**Finding the biaxial strain in the (0001) plane that gives LiRuN (P6_3mc) the wanted density**

The task is to find out at which biaxial strain in the (0001) plane the density of LiRuN (P6_3mc) equals 5.250 g/cm³, within 0.007 g/cm³, using calculations with PBE in VASP. For this question, the runs are limited to 0, +0.8, +1.6 and +2.4 %. Other settings cannot be computed here.

For a start, we try 0 %, which gives 5.297 g/cm³.

The value so far is too high. Since stretching a crystal usually lowers its density, the next run uses +0.8 %, and it gives 5.250 g/cm³. Good, that lies within the tolerance of the target value. The search ends here.